## Selecting from crystals of space group P6_3/mmc a crystal with a chosen effective hole mass

Calculations with PBEsol in VASP are used to find which of 10 crystals of space group P6_3/mmc has an effective hole mass of 0.20 mₑ, within 0.05 mₑ. They are made for one candidate at a time.

For each candidate, the band gap is already known from previous calculations, and the table below gathers them.

\begin{tabular}{lr}
\hline
candidate & band gap (eV) \\
\hline
Na3Sb & 0.43 \\
SrZrO3 & 3.35 \\
Na3P & 0.44 \\
KLiS2 & 1.61 \\
SrTiO3 & 1.79 \\
LiScO2 & 3.74 \\
LiAlS2 & 1.85 \\
SrHfO3 & 3.66 \\
CsMgBr3 & 4.09 \\
Li3N & 1.19 \\
\hline
\end{tabular}

Within crystals of space group P6_3/mmc, earlier results show a larger band gap mostly paired with a larger effective hole mass, and this is what guides the choice here.

First we calculate CsMgBr3, which gives 1.26 mₑ.

Since the value is too high, the next candidate is Li3N, with a smaller band gap of 1.19 eV. Its result is 1.15 mₑ.

Too high. Following the rule of thumb, we choose Na3Sb, whose band gap of 0.43 eV is smaller, and find 0.18 mₑ.

Its result lies within the tolerance of the target, so this is the crystal sought, found after three runs.